**Setting the mean nearest-neighbour distance of Cr3GaN (Pm-3m) by means of the biaxial strain in the (001) plane**

At what biaxial strain in the (001) plane does the mean nearest-neighbour distance of Cr3GaN (Pm-3m) come to 2.057 Å, within 0.001 Å? Calculations with PET-OMat-S in UPET provide the answer. Only a fixed set of settings could be run, namely -1, 0, +1 and +2 %.

I began at 0 %, which gave 2.072 Å.

The last result was too high, and because stretching a crystal usually moves its atoms apart, the following run used −1 %. It returned 2.057 Å.

The target is met at −1 %, with 2.057 Å.